**Finding a crystal with a chosen density of states near the Fermi level among crystals that contain titanium**

Out of 10 crystals that contain titanium, I looked for one with a density of states near the Fermi level of 1.238 states/eV per atom, within 0.030 states/eV per atom. Each candidate was calculated in turn using PBEsol in SIESTA. Earlier calculations give the mean nearest-neighbour distance for every candidate, as shown in the following table.

| candidate | mean nearest-neighbour distance (Å) |
|---|---|
| TiWSiC (R3m) | 2.239 |
| TiGaNi (P-62m) | 2.487 |
| TiVSi (half-Heusler) | 2.578 |
| TiAgS2 (R3m) | 2.509 |
| Ti2SnPbS6 (P4/mmm) | 2.546 |
| TiRh (P4/mmm) | 2.674 |
| Ti2CN (P4/mmm) | 2.127 |
| LaTi2BiO6 (R32) | 2.087 |
| Ti2NClF2 (Pmmm) | 2.070 |
| TiH2 (I4/mmm) | 1.896 |

Among crystals that contain titanium, previous results show that the density of states near the Fermi level is mostly higher where the mean nearest-neighbour distance is larger, so the choice was guided by the mean nearest-neighbour distance.

The search started with Ti2CN, giving a density of states near the Fermi level of 0.303 states/eV per atom.

As this is too low, a crystal with a larger mean nearest-neighbour distance was needed, and TiRh, at 2.674 Å, gives 1.236 states/eV per atom.

This lies close enough to the target of 1.238 states/eV per atom, so the search ended with this crystal after two runs.